# Searching among crystals of four elements for a given volume per atom

Among 8 crystals of four elements, the aim is to find one whose volume per atom is 16.942 Å³, within 0.700 Å³. Each candidate is calculated in turn with PBE using VASP 6.6.1.

The candidates and their known mean atomic mass are as follows:

\begin{tabular}{lr}
\hline
candidate & mean atomic mass (u) \\
\hline
Na4MnNiCl8 (P2/m) & 34.9 \\
ZrHfMo2Si4 (Pmm2) & 71.7 \\
Cd3HgTe3Se (Cm) & 124.9 \\
AlIn2Sb2As (Pm) & 95.8 \\
TiNbAl2Ni4 (P4/mmm) & 53.7 \\
Sc4AlInOs2 (Pmmm) & 87.8 \\
Zr3Sn2Pb5O15 (R3m) & 71.5 \\
NdInNiAg4 (Pnma) & 107.0 \\
\hline
\end{tabular}

Among crystals of four elements, a higher mean atomic mass has mostly gone with a larger volume per atom in earlier results, and the search uses this as a guide.

For the first candidate, Zr3Sn2Pb5O15, the result is 14.777 Å³. Too low, so ZrHfMo2Si4 is tried next, with a higher mean atomic mass of 71.7 u. Its result is 16.605 Å³. With this result the target is met, and the search among the crystals is complete.